The search covers 9 crystals that contain oxygen, and ends when a candidate with a density of 5.2 g/cm³, within 0.2 g/cm³, is found. Each MACE-MPA-0 calculation is done in MACE.

The table below gives the known mean atomic mass of every candidate.

<table>
<tr><th>candidate</th><th>structure</th><th>mean atomic mass (u)</th></tr>
<tr><td>BaRuSnPbO6</td><td>I-4</td><td>66.0</td></tr>
<tr><td>CdCu2GeO4</td><td>P-3m1</td><td>47.0</td></tr>
<tr><td>Zr2HfSiO8</td><td>P-4m2</td><td>43.1</td></tr>
<tr><td>MgZn6CdO8</td><td>Cm</td><td>41.1</td></tr>
<tr><td>HfTiGe2O8</td><td>I-42m</td><td>41.6</td></tr>
<tr><td>BaHfBi2O6</td><td>R32</td><td>83.0</td></tr>
<tr><td>CaMgO2</td><td>P4/mmm</td><td>24.1</td></tr>
<tr><td>Si2GeSnO8</td><td>P1</td><td>31.3</td></tr>
<tr><td>Sr2Zr3SnO9</td><td>P4/mmm</td><td>47.4</td></tr>
</table>

The choice is guided by earlier results for crystals that contain oxygen: in these, the density is mostly higher where the mean atomic mass is higher. The first calculation, for Zr2HfSiO8, gives a density of 6.4 g/cm³. This is too high, so a crystal with a lower mean atomic mass is tried next: Si2GeSnO8, whose mean atomic mass is 31.3 u. It gives 2.9 g/cm³. A linear estimate from the last two results points to a mean atomic mass of roughly 39.1 u. The closest remaining candidate is MgZn6CdO8, at 41.1 u, which gives 5.3 g/cm³. This is the crystal that matches 5.2 g/cm³, so the search finishes here.